## ZrS2 (single layer): share of S replaced by Se required for a target band gap

Runs with PBE in Quantum ESPRESSO are used to locate the share of S replaced by Se at which the band gap of ZrS2 (single layer) equals 0.81 eV, within 0.03 eV. Only the following settings are open for runs: 0, 25, 50, 75 and 100 %.

At 75 % the first run gives 0.56 eV. The value is below the target, and the direction is not yet known. Second run at 25 % gives 0.82 eV. The target was 0.81 eV, and this result is within tolerance. Done. By interpolation between the runs, the exact value 0.81 eV corresponds to about 26.9 %.